I sought, among 13 crystals of three elements, a crystal with a volume per atom of 16.7 Å³ within 0.8 Å³. The volume per atom was computed with PBE in VASP 6.6.1, one candidate at a time. To guide the search, I use the mean atomic mass, which is known for all candidates and given below.

```
candidate          mean atomic mass (u)
SrCo2O3 (Cmmm)                     42.2
Cd5PbS6 (Cm)                       80.1
AlNi2Sb (Pmn2_1)                   66.5
TaSbSe5 (Cmcm)                     99.7
In2TeSe (Pmn2_1)                  109.1
MnFe3Co2 (P4/mmm)                  56.7
B3SbN4 (P-43m)                     26.3
Hg4TeSe3 (P-43m)                  145.9
Zn2PbAs (Pm)                      103.2
LuMnGe (Pnma)                     100.8
Zr2SiC (Pmmn)                      55.6
HoMnGa3 (P4/mmm)                   85.8
Al2GaF9 (P4/mmm)                   24.6
```

My choice is guided by earlier results for crystals of three elements, in which those with a higher mean atomic mass mostly also show a larger volume per atom.

The search starts with Zn2PbAs. Its volume per atom is 22.0 Å³.

This is too high, so I turned to a crystal with a lower mean atomic mass: HoMnGa3, whose mean atomic mass is 85.8 u. It gives 17.8 Å³.

On a linear estimate, the target corresponds to a mean atomic mass of about 81.2 u. Among the candidates not yet tried, Cd5PbS6 is closest with 80.1 u. Its result is 27.6 Å³.

The result for Cd5PbS6 does not follow the rule of thumb and lies further from the target. The mean atomic mass is therefore not the only factor, and I continue. Since the value exceeds the target, the next candidate should have a lower mean atomic mass. I chose SrCo2O3 (42.2 u) and obtained 13.4 Å³.

The straight line through the previous two points meets the target at a mean atomic mass near 51.0 u. I chose Zr2SiC, at 55.6 u, as the nearest remaining candidate and found 16.3 Å³.

This is the crystal I was looking for, so the search ends here, after five runs.